**Exercise: matching an elastic constant C12 within a set of crystals of space group P-42m**

Suppose an elastic constant C12 of 129 GPa is required, within 4 GPa. Which of 11 crystals of space group P-42m provides it? We calculate candidates one at a time, using VASP with PBEsol.

From earlier calculations we already have the mean nearest-neighbour distance for every candidate:

| candidate | mean nearest-neighbour distance (Å) |
|---|---|
| Li2HgI4 | 2.7478 |
| ZnIn2Se4 | 2.5044 |
| Al2CdTe4 | 2.6713 |
| Al2GaInP4 | 2.3920 |
| Al4SbAs2P | 2.4524 |
| YScAl2N4 | 1.9972 |
| YAl2InN4 | 1.9964 |
| In4SbAs2P | 2.6247 |
| Ga4SbAs2P | 2.4407 |
| AlGa2InP4 | 2.3898 |
| AlGaB2N4 | 1.6970 |

Since earlier results for crystals of space group P-42m show that a larger mean nearest-neighbour distance mostly comes with a lower elastic constant C12, the mean nearest-neighbour distance serves as a guide. We begin with ZnIn2Se4 and obtain 30 GPa. To bring the value up, the next candidate has a smaller mean nearest-neighbour distance: YAl2InN4 (1.9964 Å). It returns 131 GPa. With this crystal the search ends after two runs.